The task was to find the pressure that brought the density of AlGaSe5 (I-4) to 4.871 g/cm³, within 0.020 g/cm³. Calculations were done with r2SCAN in the unnamed plane-wave code. The search was limited to the settings for which runs were possible, namely 0, 0.5, 1, 1.5 and 2 GPa.

The search began at 0 GPa, with a result of 4.613 g/cm³. The value was too low. Since pressure raises the density, the next run used 0.5 GPa, which gave 4.711 g/cm³. A straight line through the last two runs reached the target at about 1.32 GPa. The nearest available setting was 1.5 GPa, which gave 4.876 g/cm³. This met the target of 4.871 g/cm³ within the tolerance after three runs in total.